### Screening lithium vacancies by defect formation energy

This entry searches 11 lithium vacancies for one whose defect formation energy is 1.33 eV to within 0.10 eV. Candidates are calculated one after another with PBEsol, using GPAW.

Values of the outward shift of the neighbours from earlier calculations are available for all candidates and are shown below.

| candidate | crystal structure | defect | mean outward shift of neighbours (Å) |
|---|---|---|---|
| LiPd | WC type | Li vacancy, cell of 35 atoms | −0.047 |
| Sr2Li2TeC | Pmn2_1 | Li vacancy (11-fold site), cell of 23 atoms | 0.211 |
| LiZn | CsCl type | Li vacancy, cell of 31 atoms | −0.232 |
| LiFeP | P4/nmm | Li vacancy, cell of 23 atoms | −0.006 |
| Li2GaRh | F-43m | Li vacancy (next to 4 Li and 4 Rh), cell of 31 atoms | −0.107 |
| Li4BrCl3 | C2/m | Li vacancy (next to 1 Br and 5 Cl), +3% biaxial strain in the (001) plane, cell of 31 atoms | 0.088 |
| Li5BrCl4 | Immm | Li vacancy (site 3 of 3), cell of 29 atoms | 0.030 |
| SrLi4Se2I2 | P4/mmm | Li vacancy, cell of 35 atoms | 0.751 |
| Li3GaIn | R3m | Li vacancy (next to 3 Ga, 4 In and 7 Li), cell of 34 atoms | −0.104 |
| Li6SbAs | R-3m | Li vacancy (next to 1 As, 4 Li and 3 Sb), cell of 31 atoms | −0.349 |
| Li2MgSi | P-43m | Li vacancy (site 2 of 3), cell of 31 atoms | −0.384 |

For lithium vacancies, earlier calculations indicate that where the outward shift of the neighbours is larger, the defect formation energy is mostly higher as well. This trend steers the search.

First to be calculated is the Li vacancy in LiZn, which comes out at 0.73 eV. To bring the result up, a crystal with a larger outward shift of the neighbours is needed, and the Li vacancy in Li3GaIn, with an outward shift of the neighbours of −0.104 Å, gives 0.91 eV. By a linear estimate from the last two results, the target corresponds to an outward shift of the neighbours near 0.195 Å. The closest remaining candidate is the Li vacancy in Sr2Li2TeC (0.211 Å), which yields 1.15 eV. That is too low, so a crystal with a larger outward shift of the neighbours is chosen next: the Li vacancy in SrLi4Se2I2, whose outward shift of the neighbours is 0.751 Å. It gives 2.83 eV. After four runs, the closest result remains that of the Li vacancy in Sr2Li2TeC, at 1.15 eV. The search rule and the values obtained so far indicate that the wanted crystal has an outward shift of the neighbours between 0.211 Å and 0.751 Å, and as no untried candidate lies in that range, the search ends without a match.